Search among crystals that contain calcium for a target Young's modulus

Our aim was to identify, among 14 crystals that contain calcium, a crystal with a Young's modulus of 20 GPa to within 2 GPa. Each candidate's Young's modulus was calculated in turn with PBE+D3(BJ) in VASP 6.6.1.

Earlier calculations have already given the mean nearest-neighbour distance for every candidate, and these values are collected in the following table.

```
candidate,structure,mean nearest-neighbour distance (Å)
Ca2BrCl3,P3m1,2.7696
CaMgCl4,P2/m,2.5501
SrCaH4,P4/mmm,2.3904
CaCdCl4,C2/m,2.6760
Ca2I3Br,P3m1,3.0505
CaCdI4,C2/m,3.0367
CaMgH4O4,C2/m,1.2217
CaZnCl4,P2/m,2.5213
CaCdH4O4,P2/m,1.2483
CaH2,fluorite,2.3192
CaMgHN,I4_1md,2.1978
SrCaH4,P4/nmm,2.4040
Ca2H2BrCl,P4mm,2.5039
CaMg2Cl6,C2/m,2.5219
```

For crystals that contain calcium, previous results indicate that the Young's modulus tends to be lower where the mean nearest-neighbour distance is larger, and the choice of the next candidate followed this trend.

For SrCaH4 (P4/nmm), the first candidate, the Young's modulus turned out to be 70 GPa. That was higher than wanted, so the search continued with Ca2I3Br, which has a larger mean nearest-neighbour distance at 3.0505 Å. Its result was 20 GPa. With this result the sought crystal had been found, and no further candidates were examined.